**Screening crystals with the rock-salt structure by volume per atom**

Among 15 crystals with the rock-salt structure, which has a volume per atom of 14.8 Å³? We accept a deviation of 0.8 Å³. The volume per atom comes from PBEsol+D3(BJ) calculations in VASP, one candidate at a time.

The mean atomic mass is already known for each candidate.

| candidate | mean atomic mass (u) |
|---|---|
| SnSe | 98.8 |
| LuN | 94.5 |
| AgCl | 71.7 |
| InTe | 121.2 |
| CaO | 28.0 |
| EuS | 92.0 |
| WC | 97.9 |
| InP | 72.9 |
| FeO | 35.9 |
| NbSi | 60.5 |
| VH | 26.0 |
| CdS | 72.2 |
| AlN | 20.5 |
| KI | 83.0 |
| WGe | 128.2 |

Among crystals with the rock-salt structure, those with a higher mean atomic mass mostly have a larger volume per atom, according to earlier results. The search follows this. Starting with AlN, we obtain 8.1 Å³. The result falls short of the target, so a higher mean atomic mass is needed. FeO has 35.9 u and gives 9.4 Å³. Assuming a straight line through the last two results, the target lies at a mean atomic mass of about 99.9 u. We pick SnSe, whose mean atomic mass of 98.8 u is closest, and get 25.3 Å³. A straight line through the last two results puts the target at a mean atomic mass of about 57.3 u. The closest remaining candidate is NbSi, at 60.5 u. It gives 16.0 Å³. This search found nothing. The target was 14.8 Å³. Read with the search rule, the results so far put the mean atomic mass of the wanted crystal between 35.9 u and 60.5 u. No remaining candidate has a mean atomic mass in that range. The nearest result was 16.0 Å³, for NbSi.